To find a crystal with a maximum zone-centre phonon frequency without LO shift of 388 cm⁻¹ (within 30 cm⁻¹) among 10 crystals of space group F-43m, I ran PBEsol calculations in CP2K, one candidate after another.

Here are the bulk moduli of the candidates, as known from previous calculations:

```
candidate  bulk modulus (GPa)
LiCdAuSn                69.65
SnSiO4                  97.72
Li2InCd                 41.98
Li2CdPt                 75.88
TiSiO4                 114.33
Ge7Sn8C                 49.37
LiCdPdSn                80.37
Li2TlCd                 38.58
Li2HgSn                 40.70
KBaNbPbO6              133.30
```

Past results for crystals of space group F-43m show the bulk modulus and maximum zone-centre phonon frequency without LO shift rising together for the most part, with a higher bulk modulus generally meaning a higher maximum zone-centre phonon frequency without LO shift. That shaped the order of the search.

1. First up was Li2TlCd, at 299 cm⁻¹.
2. The value falls short, which calls for a higher bulk modulus. Ge7Sn8C, with 49.37 GPa, gave 395 cm⁻¹.

So this is the crystal in question, and the search ended after two runs.